Which biaxial strain in the (111) plane gives NbCo2 (cubic Laves) a volume per atom of 12.57 Å³, within 0.02 Å³? Runs with PET-OMat-S in UPET settle this. Calculations can only be run at the following settings: -1, -0.5, 0, +0.5 and +1 %.

At 0 % the result is 12.65 Å³. The value so far is too high. Since stretching a crystal usually gives it more volume, the next setting to try is -1 %, which gives 12.48 Å³. A linear estimate from the last two runs puts the target near -0.47 %. We take the closest setting, -0.5 %, and obtain 12.56 Å³. This falls within the tolerance, which ends the search.